For LiS (P6_3/mmc), we search for the share of S replaced by Se at which the lattice parameter c equals 10.046 Å within 0.030 Å. All runs use r2SCAN in VASP. Only 0, 25, 50, 75 and 100 % are available as settings for the runs.

We begin with 25 %. The result is 9.740 Å. The result lies below the target. To find the direction, we run at 50 %, which yields 9.897 Å.

The linear estimate from the last two runs points to about 74 %. We run at 75 %, the closest available setting, and obtain 10.055 Å. This matches the target 10.046 Å within the tolerance, so no further run is needed. The search uses three runs.